Volume per atom of LiGaTe2 (I-42d) as a function of pressure

This search seeks the pressure at which the volume per atom of LiGaTe2 (I-42d) equals 28.9 Å³ within 0.1 Å³, computed with PBEsol in ABINIT. Calculations are available only at 0, 0.5, 1 and 2 GPa.

Starting at 0 GPa gives 29.4 Å³.

The current value is too high, and pressure lowers the volume per atom. The search therefore moves to 1 GPa, with 28.5 Å³.

A straight line through the last two runs reaches the target at about 0.56 GPa. The nearest available setting, 0.5 GPa, gives 28.9 Å³.

This meets the target of 28.9 Å³ within tolerance, ending the search after three runs.